### Finding the strain along [010] under uniaxial stress that gives InI (Cmcm) a chosen volume per atom

The goal is the strain along [010] under uniaxial stress at which InI (Cmcm) has a volume per atom of 38.08 Å³, to within 0.04 Å³. Each run uses r2SCAN in VASP 6.6.1. The choice of setting is limited to -1.6, -0.8, 0, +0.8 and +1.6 %.

The first run, at 0 %, gives 37.87 Å³. The result is too low, and stretching a crystal usually gives it more volume. So +0.8 % is the next setting. It yields 38.07 Å³. The target is 38.08 Å³, and this result lies within the tolerance. We stop here.